**Search over the strain along [010] under uniaxial stress for a target volume per atom of Zn4Te3S (Cm)**

I wanted to know at which strain along [010] under uniaxial stress the volume per atom of Zn4Te3S (Cm) would come to 25.74 Å³, within 0.02 Å³. This was worked out with PBEsol calculations in VASP. The only settings at which runs could be carried out were 0, +1, +2 and +3 %.

At 0 %, the first calculation gave 25.64 Å³.

At this point the value was too low. From physics, stretching a crystal usually gives it more volume. Following this, +2 % was run next and gave 25.85 Å³.

From a straight line through the two most recent runs, the target lay at about +1.0 %. The next run was made at +1 %, the nearest available setting, and gave 25.75 Å³.

As this was close enough to 25.74 Å³, the search was finished.

The following table summarises the runs described above in the order in which they were performed.

| strain (%) | volume per atom (Å³) |
|---|---|
| 0 | 25.64 |
| 2 | 25.85 |
| 1 | 25.75 |